Candidates: 10 films with (11-20) faces. The electron affinity of each is calculated in turn with PBE in VASP until one reaches 4.461 eV within 0.070 eV. The crystal structures were relaxed beforehand with a different method, PBEsol. Known band gaps of the candidates, from earlier calculations, are as follows.

```
candidate	crystal structure	film	band gap (eV)
ScInN2(11-20)	R-3m	9.8 Å	0.472
AlBN2(11-20)	P3m1	12.8 Å	1.839
ScAl2P3(11-20)	P-6m2	3.6 Å	0.511
GaAlN2(11-20)	–	8 Å, Ga at the surface	2.159
AlInAs2(11-20)	R3m	4.2 Å	1.710
NaBiS2(11-20)	R-3m	4.0 Å	2.333
SiGe3(11-20)	P3m1	5.9 Å, H-capped	1.984
AlB2Sb2As(11-20)	P3m1	7.6 Å	0.405
AlGaInAs3(11-20)	P3m1	8.2 Å	1.093
Ga3Sb2As(11-20)	P3m1	8.5 Å	0.675
```

Among films with (11-20) faces, band gap and electron affinity mostly move in opposite directions in earlier results: a larger band gap goes with a smaller electron affinity. The search uses this. First run: ScInN2(11-20), giving 3.729 eV. Since the value falls short of the target, AlB2Sb2As(11-20) is chosen next for its smaller band gap of 0.405 eV. Result: 4.434 eV. This is the crystal sought, and the search ends.